Here the question is at which strain along [100] under uniaxial stress the minimum direct gap of TaNO (P2_1/c) comes to 2.22 eV (within 0.01 eV). Calculations with PBE in CP2K provide the answer. The geometries used throughout were relaxed beforehand with LDA, a different method from the one used for the properties. Runs are available at -0.75, 0, +0.75 and +1.5 % and at no other settings.

At +1.5 %, the starting point, the result is 2.29 eV. Because the first run was already at a limit of the range and came out too high, the remaining choices all fall on one side. +0.75 % was next in line and produced 2.26 eV. The linear estimate based on the last two runs is about -0.25 %. Running at 0 %, the nearest setting on offer, gives 2.22 eV. The result falls within the tolerance, so this setting is the one we keep.